Among 9 crystals that contain hafnium, we want the one whose minimum direct gap lies within 0.100 eV of 4.756 eV. We calculate the minimum direct gap for one candidate at a time with optB86b-vdW, using VASP 6.6.1. Keep in mind that the geometries come from an earlier relaxation with PBE.

The table below gives the known mean atomic mass of each candidate.

```
candidate	structure	mean atomic mass (u)
HfSi3O8	P-4	33
HfS2	P2_1/c	81
BaSrHf2O6	Fm-3m	68
HfO2	P2_1/c	70
Zr2HfO6	P-3m1	51
HfGeO4	I4_1md	53
NaScHf2O6	I-42m	52
Hf5GeN8	Pm	77
Sr4HfO6	R-3c	57
```

Among crystals that contain hafnium, a higher mean atomic mass has mostly gone with a smaller minimum direct gap in earlier results, and this guides which candidate to try next. We start with BaSrHf2O6. It gives 3.656 eV. The result falls short, so we pick Sr4HfO6, with a lower mean atomic mass of 57 u. Its result is 3.764 eV. To bring the value up toward the target, we try a lower mean atomic mass. Zr2HfO6, at 51 u, gives 3.701 eV. Zr2HfO6 went the wrong way, contrary to the rule of thumb. Clearly the mean atomic mass does not decide everything here, and we carry on. Since the value is too low, the next choice is HfSi3O8, whose mean atomic mass of 33 u is lower. It yields 4.783 eV. This crystal falls within the tolerance of the target, so the search ends with it.